I want to find which of 10 crystals of the CdI2 type has a degree of spin polarisation near the Fermi level of 73 %, within 2 %. I calculate the degree of spin polarisation near the Fermi level for one candidate at a time with r2SCAN in VASP 6.6.1. The crystal structures had been relaxed with PBE before these calculations.

Known beforehand for all candidates: the mean atomic mass, as follows.

```
candidate  mean atomic mass (u)
Al2Co                        38
Ni2Pt                       104
Fe2Pt                       102
Co2Rh                        74
CoCu2                        62
Ni2Rh                        73
Co2Pd                        75
Ni2Pd                        75
Mg2Co                        36
Co2Ir                       103
```

Previous results for crystals of the CdI2 type link a higher mean atomic mass with a higher degree of spin polarisation near the Fermi level in most cases, and I choose the next candidate with that in mind.

First run: Co2Pd, with a degree of spin polarisation near the Fermi level of 65 %.

Below target. Next candidate: Fe2Pt, mean atomic mass 102 u, which is higher. It gives 60 %.

The result for Fe2Pt moved away from the target, against the rule of thumb, so the mean atomic mass is not all that counts. To bring the value up I chose Ni2Pt, whose mean atomic mass of 104 u is higher. Its result is 72 %.

This is within tolerance, so the search ends here after three runs.